Tuning the strain normal to the plane of Zn2CdO3 (Imm2) by biaxial strain in the (001) plane

Which biaxial strain in the (001) plane gives Zn2CdO3 (Imm2) a strain normal to the plane of 1.21 %, within 0.20 %? Runs with PBEsol in the unnamed plane-wave code are used to find it. Runs are available only at -1.5, -0.75, +0.75 and +1.5 %.

Starting at +1.5 %, the calculation gives -2.47 %.

So far the result is too low. Because a crystal that is stretched in a plane usually gets thinner across it, the search moved to +0.75 %. That run gave -1.22 %.

From a straight line through the last two runs, the target lies at about -0.71 %. At -0.75 %, the nearest setting, the result is 1.19 %.

This value lies close enough to the target of 1.21 %. The search is complete.